12 crystals that contain niobium are candidates. Target formation energy: -1.854 eV/atom, within 0.100 eV/atom. Each is calculated in turn with PBEsol in GPAW. Mean nearest-neighbour distance for each candidate, from earlier calculations:

| candidate | mean nearest-neighbour distance (Å) |
|---|---|
| NbMoB4 (P6/mmm) | 1.9844 |
| NbAlOs2 (Heusler) | 2.6693 |
| K2TaNbO6 (Fm-3m) | 2.1560 |
| NbSbO4 (P-4m2) | 2.1105 |
| LaNbO4 (Cmmm) | 2.0419 |
| NbMnInCo (F-43m) | 2.6345 |
| Ba2NbSnO6 (I4/m) | 2.1704 |
| TiTaNbN3 (C2/c) | 2.1236 |
| Ti4Ta2NbMoC8 (Pm) | 2.1708 |
| TiNbMo2N4 (Pmmm) | 2.1227 |
| Ta2NbWGe8 (Pmmm) | 2.7313 |
| TaNb2PdSi4 (Pm) | 2.5449 |

For crystals that contain niobium, earlier results link a larger mean nearest-neighbour distance mostly to a higher formation energy, which guides the next choice. LaNbO4 first: -2.946 eV/atom. That is too low, so the next candidate has a larger mean nearest-neighbour distance: Ti4Ta2NbMoC8, with 2.1708 Å. It gives -0.722 eV/atom. Linear estimate from the last two results: mean nearest-neighbour distance about 2.1052 Å. Closest remaining is NbSbO4, at 2.1105 Å, giving -1.916 eV/atom. That meets the target. The search ends with this crystal after three runs.